### Tuning the volume per atom of SiC (zinc blende) by biaxial strain in the (001) plane

Aim: find the biaxial strain in the (001) plane at which SiC (zinc blende) has a volume per atom of 10.63 Å³, within 0.02 Å³. The runs use PET-OMat-S in UPET. Worth bearing in mind that runs are limited to 0, +1, +2 and +3 %.

First run at 0 %: 10.48 Å³.

+1 % was chosen next because stretching a crystal usually gives it more volume and the last value was too low. It comes out at 10.62 Å³. Inside the tolerance, so no further runs are needed. Two runs in all.